**Finding the strain along [010] under uniaxial stress at which Li8SiGeO8 (Amm2) reaches a target minimum direct gap**

The question is at which strain along [010] under uniaxial stress the minimum direct gap of Li8SiGeO8 (Amm2) reaches 4.427 eV, within 0.005 eV. This can be answered with calculations using PBE in ABINIT. Runs can be set up at -0.5, 0, +0.5 and +1 %, but not at any setting other than these.

A first run at 0 % comes out at 4.460 eV. This is too high. One run does not show which direction to move in, so the second run is at +0.5 %, giving 4.429 eV. That is within tolerance of the target, so the search stops here.